The aim was to find, among 10 crystals that contain silver, a crystal with a maximum zone-centre phonon frequency without LO shift of 234.6 cm⁻¹ within 7.0 cm⁻¹. Calculations used PET-OMat-S in UPET, one candidate after another.

The table below lists the volume per atom of each candidate from earlier calculations.

| candidate | volume per atom (Å³) |
|---|---|
| HfAg2WO6 (C2) | 16.879 |
| Ag2SeS (R-3m) | 19.645 |
| AgSn2Bi2Sb (P-6m2) | 28.117 |
| InCuAgPt (Pmmm) | 16.530 |
| Al3Ni2Ag (P4/mmm) | 13.490 |
| CoCuAg2 (R3m) | 14.728 |
| TaAg (Cmmm) | 17.834 |
| NiCu2Ag (P-3m1) | 13.132 |
| NbCo2Ag (Heusler) | 13.833 |
| Sr2AgAuSb2 (P-6m2) | 29.071 |

For crystals that contain silver, earlier results show that the maximum zone-centre phonon frequency without LO shift is mostly lower where the volume per atom is larger. The search made use of this.

The first candidate is Ag2SeS. Its maximum zone-centre phonon frequency without LO shift is 203.2 cm⁻¹.

The value is too low. The next candidate, TaAg, has a smaller volume per atom of 17.834 Å³ and gives 158.6 cm⁻¹.

The result for TaAg runs against the expected trend. So the volume per atom does not fully determine the outcome. To raise the result, we chose CoCuAg2, whose volume per atom is smaller (14.728 Å³). This gives 237.9 cm⁻¹.

This crystal meets the target of 234.6 cm⁻¹, and the search ends.